Goal: among 9 crystals that contain boron, one with a mean nearest-neighbour distance of 2.1630 Å, within 0.0200 Å. I run SevenNet-0 in SevenNet on the candidates one after the other.

Known beforehand for all candidates: the mean atomic mass, as follows.

| candidate | structure | mean atomic mass (u) |
|---|---|---|
| LaBC | I4mm | 53.91 |
| CuBSe2 | I-42d | 58.07 |
| Sc3PbB | Pm-3m | 70.58 |
| SmB5P | P4mm | 33.63 |
| Ru6Si2B | P-62m | 74.82 |
| Sc2GaBN4 | Pm | 28.31 |
| CrMoB2 | I4_1md | 42.39 |
| La2BC3 | Amm2 | 54.11 |
| CeB6 | Pm-3m | 29.28 |

I go by a trend among crystals that contain boron: a higher mean atomic mass usually comes with a larger mean nearest-neighbour distance.

1. For Sc3PbB, the first candidate, the result is 2.5373 Å.
2. That is too high, so next is a crystal with a lower mean atomic mass: CrMoB2, at 42.39 u. It gives 2.0323 Å.
3. The last two results point, along a straight line, to a mean atomic mass near 49.69 u. I ran LaBC, whose mean atomic mass is 53.91 u, and got 1.8289 Å.
4. The rule of thumb fails for LaBC: the result moved away from the target. There is more to it than the mean atomic mass. To bring the value up I chose CuBSe2, whose mean atomic mass of 58.07 u is higher. Its result is 2.1732 Å.

That matches 2.1630 Å within tolerance, so I have my crystal.